## Density of Ca2In2O5 (Ima2) as a function of biaxial strain in the (001) plane

This section determines the biaxial strain in the (001) plane at which the density of Ca2In2O5 (Ima2) reaches 4.859 g/cm³, within 0.007 g/cm³, using MACE-MPA-0 calculations in MACE 0.3.16. Runs can be carried out at -1, -0.5, 0, +0.5 and +1 %, and at no other setting.

The search begins at 0 %, where the result is 4.889 g/cm³. Physical reasoning fixes the next step. The present value is too high, and stretching a crystal usually lowers its density, so the search continues with +0.5 %, giving 4.856 g/cm³.

The target of 4.859 g/cm³ is thereby met within the tolerance, and the search ends after two runs. An interpolation between the runs gives about +0.455 % for a value of precisely 4.859 g/cm³.